The question is at which biaxial strain in the (100) plane the mean nearest-neighbour distance of ZrNiSi2 (Pmc2_1) reaches 2.4641 Å, within 0.0010 Å. We answer it with MACE-MPA-0 calculations in MACE. The available runs are at 0, +0.5, +1 and +1.5 % only.

The first calculation is at 0 %, and it gives 2.4514 Å.

The current value is too low, and stretching a crystal usually moves its atoms apart. So the next run uses +0.5 %. The result is 2.4575 Å.

From the last two runs, a straight line gives about +1.04 %. Closest available is +1 %, which gives 2.4640 Å.

This is close enough to 2.4641 Å, within the tolerance. The search ends after three runs.